For GeBi4Te7 (P-3m1), we look for the biaxial strain in the (0001) plane that brings the volume per atom to 33.592 Å³, within 0.050 Å³. Each setting is calculated with vdW-DF-cx, using SIESTA 5.4.2. Possible runs are restricted to the settings 0, +1, +2 and +3 %.

The first run, at +3 %, gives 34.209 Å³.

The value so far is too high. Since stretching a crystal usually gives it more volume, the next setting should lie on the side that corrects this, so the next run uses +1 %. It gives 33.594 Å³. With this, the target 33.592 Å³ is met within the tolerance. The search is complete.